We look for the biaxial strain in the (001) plane that brings the strain normal to the plane of YSc4N5 (Immm) to -0.4 %, allowing a deviation of 0.1 %. The runs are PET-OMAD-S+D3(BJ) calculations carried out in UPET 0.3.1. Calculations are available only at -1.6, -0.8, +0.8 and +1.6 %, so the answer has to be chosen from among these settings.

We begin at -0.8 % and obtain 0.4 %.
As the value we have is too high, we use the fact that a crystal that is stretched in a plane usually gets thinner across it to decide where to go next. This points to +1.6 %, for which the calculation gives -0.7 %.
A straight line through the last two runs reaches the target at about +0.95 %. The nearest available setting is +0.8 %, which gives -0.4 %.
This meets the target of -0.4 % within the tolerance, which ends the search.